Screening crystals that contain caesium for a particular volume per atom

Calculations with MACE-MPA-0+D3(BJ) in MACE are used to identify which of 13 crystals that contain caesium reaches a volume per atom of 39.94 Å³, within 1.00 Å³. The candidates are treated one at a time. The candidates are listed below together with their mean atomic mass, which is known beforehand.

| candidate | mean atomic mass (u) |
|---|---|
| CsNaSeO4 (P-3m1) | 42.70 |
| CsZnCl3 (cubic perovskite) | 60.93 |
| CsICl2 (R-3m) | 82.68 |
| CsCuH2O2 (C2) | 38.41 |
| Cs2ZnS2O6 (R-3m) | 44.66 |
| CsClO3 (R3m) | 43.27 |
| Cs2AsPH4O8 (Pm) | 31.48 |
| CsI (rock salt) | 129.91 |
| CsLiTa2O6 (Amm2) | 59.77 |
| Cs2MgS2O6 (R-3m) | 40.93 |
| Cs2Pb2Br5Cl (I4/mmm) | 111.52 |
| Cs3TaNb2O9 (P4mm) | 60.63 |
| CsBr (CsCl type) | 106.41 |

Previous results for crystals that contain caesium reveal that the mean atomic mass and the volume per atom tend to rise together, those with a higher mean atomic mass mostly having a larger volume per atom. This helps to narrow the search.

1. For CsLiTa2O6, the first crystal examined, the result is 13.40 Å³.
2. The result falls short of the target, and the search turns to a higher mean atomic mass. The choice is CsI, at 129.91 u, which yields 55.43 Å³.
3. A linear estimate from the last two results gives a mean atomic mass of about 104.06 u. CsBr is nearest among those left. Its mean atomic mass is 106.41 u, and it gives 39.87 Å³.

This is the crystal the search was meant to find, and it took three runs to reach it.